# Dependence of the lattice parameter a of Ge3Sn2 (Cm) on share of Ge replaced by Sb

We searched for the share of Ge replaced by Sb at which the lattice parameter a of Ge3Sn2 (Cm) equals 14.35 Å to within 0.01 Å. All runs used PET-OMat-S as implemented in UPET. The accessible settings are restricted to 0, 5.56, 8.33 and 16.67 %.

We started at 5.56 % and obtained 14.44 Å.
Since one run alone gives no direction and the value was too high, a second run followed at 8.33 %. It yielded 14.48 Å.
The last run moved away from the target, so we went to the opposite side, at 0 %. This gave 14.35 Å.
This lies within the tolerance of the target value. No further runs are needed.